### SiC (wurtzite): thickness of a hydrogen-capped film with (11-20) faces needed for a given ionisation energy

Goal: find the thickness of a hydrogen-capped film with (11-20) faces at which the ionisation energy of SiC (wurtzite) reaches 5.27 eV, within 0.02 eV. Calculated with PBEsol in GPAW. Note on geometry. Relaxed earlier with PBE, a different method. We can compute at 4.6, 6.2, 7.7 and 9.3 Å and at no other settings.

Initial setting 4.6 Å. Got 5.47 eV. Too high at the first run, which sat at the edge of the settings. So we can only go one way. The next run uses 6.2 Å. Result: 5.27 eV. That is within the tolerance. We stop here.